### Finding the share of Si replaced by Sn that gives MgSiN2 (P3m1) a desired lattice parameter a

To find out which share of Si replaced by Sn gives MgSiN2 (P3m1) a lattice parameter a of 3.217 Å, within 0.020 Å, we carry out a series of MACE-MPA-0 calculations in MACE 0.3.16. Calculations are available only at the following settings: 0, 25, 50, 75 and 100 %.

At 75 %, the first run gives 3.384 Å. The value is too high, and the direction to move is not yet known, so a second run follows at 50 %. It yields 3.297 Å. The last two runs, joined by a straight line, suggest about 27 %. We therefore try 25 %, the nearest available setting, which gives 3.218 Å. With that, the target is met within the tolerance, and the search ends.